At what biaxial strain in the (001) plane does the density of states near the Fermi level of HfTi2N2O (I4mm) come to 0.34 states/eV per atom? A result within 0.01 states/eV per atom is accepted, and each run is made with LDA in VASP. Only a limited set of settings is available for the calculations, namely -4.5, -3, -1.5 and 0 %.

First, the calculation is carried out at 0 %. The result is 0.47 states/eV per atom. A result that is too high was obtained at the extreme setting used first. Hence only the settings on the remaining side need be considered. With −1.5 %, the value 0.43 states/eV per atom is found. Drawing a straight line through the two most recent results places the target at about −4.9 %. The calculation is carried out at −4.5 %, the setting closest to this, giving 0.35 states/eV per atom. The required value, 0.34 states/eV per atom, is reproduced within the tolerance, and the search is concluded.

All runs described above are listed below in the order in which they were carried out.

| strain (%) | DOS within 0.2 eV of the Fermi level (states/eV per atom) |
|---|---|
| 0 | 0.47 |
| −1.5 | 0.43 |
| −4.5 | 0.35 |